Adjusting pressure to reach a target lattice parameter c in CaTi2PbO6 (P4/mmm)

For CaTi2PbO6 (P4/mmm), we look for the pressure that gives a lattice parameter c of 3.8576 Å within 0.0030 Å. The lattice parameter c is calculated with PBEsol, using GPAW. Runs can be done at 0, 2, 4 and 8 GPa, and at no other setting.

At 0 GPa, the first run gives 3.8851 Å.

At this point the result is too high. It is known that pressure usually shortens the lattice parameters. Applying this, the next setting is 4 GPa, and the run gives 3.8590 Å.

No further runs are needed, because this value is within the tolerance. In total, the search took two runs.